**A search among crystals of space group Cm that contain phosphorus for a given minimum direct gap**

Which of 13 crystals of space group Cm that contain phosphorus has a minimum direct gap of 0.89 eV, within 0.05 eV? The minimum direct gap is calculated for one candidate at a time, with PBEsol in GPAW 26.7.0.

For each candidate, earlier calculations provide the mean nearest-neighbour distance. These values are given in the table.

<table>
<tr><th>candidate</th><th>mean nearest-neighbour distance (Å)</th></tr>
<tr><td>Al3SbAsP</td><td>2.4375</td></tr>
<tr><td>Al5As3P2</td><td>2.3991</td></tr>
<tr><td>Ga4As3P</td><td>2.4200</td></tr>
<tr><td>Al6Sb3AsP2</td><td>2.4633</td></tr>
<tr><td>B5P4N</td><td>1.8095</td></tr>
<tr><td>In4AsP3</td><td>2.5515</td></tr>
<tr><td>AlIn4As2P3</td><td>2.4908</td></tr>
<tr><td>Al4AsP3</td><td>2.3807</td></tr>
<tr><td>Al2B3P5</td><td>2.0505</td></tr>
<tr><td>Al2InBiP2</td><td>2.4542</td></tr>
<tr><td>Al5InP6</td><td>2.3779</td></tr>
<tr><td>Al5In3Sb4As2P2</td><td>2.5152</td></tr>
<tr><td>Al4As3P</td><td>2.4187</td></tr>
</table>

Earlier results for crystals of space group Cm that contain phosphorus show a trend. Those with a larger mean nearest-neighbour distance mostly have a smaller minimum direct gap. We use this to guide the choice.

1. First, Al4As3P is calculated. The result is 1.69 eV.
2. The result is above the target. The next choice is In4AsP3, with a larger mean nearest-neighbour distance of 2.5515 Å. It gives 0.38 eV.
3. A straight line through the last two results puts the target at a mean nearest-neighbour distance of about 2.4998 Å. Of the candidates left, AlIn4As2P3 comes nearest, with 2.4908 Å. It gives 0.57 eV.
4. This is under the target. Next is Ga4As3P, with a smaller mean nearest-neighbour distance of 2.4200 Å. The result is 0.66 eV.

The search is complete, and it found nothing. Following the search rule, the wanted crystal should have a mean nearest-neighbour distance from 2.4187 Å to 2.4200 Å. Not one of the untried candidates lies in this span. Over four runs, the closest value was 0.66 eV, for Ga4As3P.